# Identifying a crystal of suitable maximum zone-centre phonon frequency without LO shift among crystals of space group P-4m2

This section searches 8 crystals of space group P-4m2 for a maximum zone-centre phonon frequency without LO shift of 273 cm⁻¹, with a tolerance of 2 cm⁻¹. Each candidate is calculated in turn with EAM using LAMMPS 22 Jul 2025.

Earlier calculations provide the mean nearest-neighbour distance for all candidates. These values are collected below.

```
candidate,mean nearest-neighbour distance (Å)
Co3Pd3PtW,2.67
FeCo2Ni4Pd,2.51
FeCo3Cu3W,2.53
Fe2Co3Pt3,2.57
Fe2Co3Pd3,2.59
Fe2Co3Ni3,2.51
Fe3Pd3Pt2,2.63
Fe4Ni7Pt5,2.54
```

Among crystals of space group P-4m2, a larger mean nearest-neighbour distance mostly goes with a smaller value of maximum zone-centre phonon frequency without LO shift, according to earlier results. The search makes use of this. For Fe2Co3Pd3, the first candidate, the calculation gives 259 cm⁻¹. This result is too low, so the next candidate has a smaller mean nearest-neighbour distance: Fe2Co3Pt3, with 2.57 Å. It gives 259 cm⁻¹. Too low a value calls for a smaller mean nearest-neighbour distance, so Fe4Ni7Pt5 (2.54 Å) follows. It gives 274 cm⁻¹. This is the crystal that was looked for, and the search ends.